Candidates: 10 crystals of space group Pm. Wanted: a density of 4.81 g/cm³, allowing 0.20 g/cm³. Each is calculated in turn with PET-OMat-S in UPET.

Candidates with their known mean atomic mass:

| candidate | mean atomic mass (u) |
|---|---|
| Ga6In6SbAs2P9 | 69.1 |
| MnFeCoNi6Pd3 | 70.1 |
| BaCaTi2O6 | 36.9 |
| Ti2Al2Cu3Ag | 56.0 |
| CoNi2PtGe4 | 82.7 |
| Zn2Pb4Te5Se | 139.7 |
| MnRhB2P2 | 40.2 |
| Ta2WCN2 | 97.6 |
| Ni4PtGe3 | 81.0 |
| Ta3NbO10 | 56.8 |

Guide for the search: among crystals of space group Pm, the mean atomic mass and the density have mostly risen together in earlier results, a higher mean atomic mass going with a higher density.

For Zn2Pb4Te5Se, taken first, the calculated density is 6.73 g/cm³. Result above target. Next candidate Ta2WCN2, whose mean atomic mass of 97.6 u is lower. It gives 14.13 g/cm³. This went the wrong way. Ta2WCN2 does not follow the rule, so there is more to it than the mean atomic mass. Search continues. Since the last result is too high, tried BaCaTi2O6 (a lower mean atomic mass, 36.9 u) and got 4.81 g/cm³. Match found: this is the crystal that was looked for. Search closed.